This search concerns Ge (diamond): which biaxial strain in the (001) plane brings its mean nearest-neighbour distance to 2.465 Å, within 0.001 Å? Each run is a calculation with PET-OMAD-S in UPET. Runs may be made at -1, -0.5, 0, +0.5 and +1 %. No other settings are possible.

The first run, at 0 %, gives 2.456 Å. The value obtained is too low. Physically, stretching a crystal usually moves its atoms apart. The search accordingly proceeds to +1 %, with a result of 2.465 Å. This agrees with the target of 2.465 Å within the tolerance. The search stops.